### The maximum gap near the Fermi level of AlN (wurtzite) and the share of Al replaced by Zn needed to reach a given value

For AlN (wurtzite), we look for the share of Al replaced by Zn that brings the maximum gap near the Fermi level to 2.9 eV, allowing a deviation of 0.1 eV, and we do so by running PBEsol calculations in GPAW. The only settings at which we can run the calculation are 0, 5.56, 12.5 and 25 %.

Starting at 5.56 %, we obtain 3.7 eV.

That lies above the target. With only one run we do not yet know which way to move, so we add a run at 25 %, which yields 2.9 eV.

The result therefore lies close enough to the target of 2.9 eV, and we stop after two runs.